The question here is which of 9 films with (11-20) faces has an ionisation energy of 5.239 eV, within 0.050 eV. The ionisation energy is calculated for one candidate at a time with PBE in VASP. Each candidate's band gap has been calculated before, and the table below summarizes these results.

```
candidate	crystal structure	film	band gap (eV)
Y3In2N5(11-20)	R-3m	3.4 Å	0.593
In2CS(11-20)	R3m	5.8 Å	0.393
Na3Ag2Cl5(11-20)	R-3m	4.0 Å	3.043
Al2PN(11-20)	R3m	5.2 Å	0.854
GaInCu2O4(11-20)	P-3m1	6.4 Å	0.493
CdHgTeS(11-20)	P3m1	8.9 Å	1.069
SrPbTe2(11-20)	R-3m	9.4 Å	1.621
Zn3CdSe2S2(11-20)	P3m1	8.0 Å	1.918
InAlN2(11-20)	P3m1	6.7 Å	1.103
```

The choice is guided by earlier results for films with (11-20) faces, where the ionisation energy is mostly higher when the band gap is larger.

The search starts with GaInCu2O4(11-20), and the calculation gives 4.915 eV. With the last result too low, Al2PN(11-20) is chosen next for its larger band gap of 0.854 eV. Its calculation gives 5.208 eV. With this value the crystal meets the requirement, and no further candidates need to be calculated.